## Finding the strain along [001] under uniaxial stress that gives Zn4GaNi5 (P4/m) a wanted volume per atom

Using PBE in VASP, the volume per atom of Zn4GaNi5 (P4/m) is calculated at several values of the strain along [001] under uniaxial stress until it comes to 12.090 Å³, within 0.005 Å³. Possible runs are restricted to the settings -3.6, -2.4, -1.2 and 0 %.

The first run, at 0 %, gives 12.181 Å³. The value so far is too high. Since stretching a crystal usually gives it more volume, the next setting should lie on the side that corrects this, so the next run uses −1.2 %. It gives 12.159 Å³. The value came closer but is still short of the target, so we continue to −2.4 % and get 12.127 Å³. The linear estimate from the last two runs is about −3.8 %. The nearest setting that can be used is −3.6 %. It gives 12.089 Å³. Since this lies within the tolerance, the setting is accepted and the search ends.